This search runs through 12 crystals of space group C2/m that contain selenium one by one. It stops at a formation energy of −1.134 eV/atom, within 0.040 eV/atom. All calculations use PBEsol in Quantum ESPRESSO. Earlier calculations give the volume per atom of each candidate:

\begin{tabular}{lr}
\hline
candidate & volume per atom (Å³) \\
\hline
Zr4TeSeN4 & 15.6 \\
Sb4Te3Se3 & 28.9 \\
LiCuAgSe2 & 20.9 \\
LiAsSe2 & 20.5 \\
Mg5ZnSe6 & 19.9 \\
Ti3SiSe8 & 20.6 \\
TaVSe5 & 35.9 \\
Pb4TeSe2S & 28.8 \\
HfSi3Se8 & 21.2 \\
Cu2P2Se7 & 22.8 \\
Mg3ZnSe4 & 19.8 \\
Mg2ZnCdSe4 & 20.3 \\
\hline
\end{tabular}

Earlier results for crystals of space group C2/m that contain selenium show a trend. Those with a larger volume per atom mostly have a higher formation energy. This guides the choice.

The opening candidate, Sb4Te3Se3, yields −0.170 eV/atom.

The result exceeds the target. So the search moves to a smaller volume per atom, picking Mg5ZnSe6 (19.9 Å³). The result is −1.108 eV/atom.

This is the crystal sought. The search ends.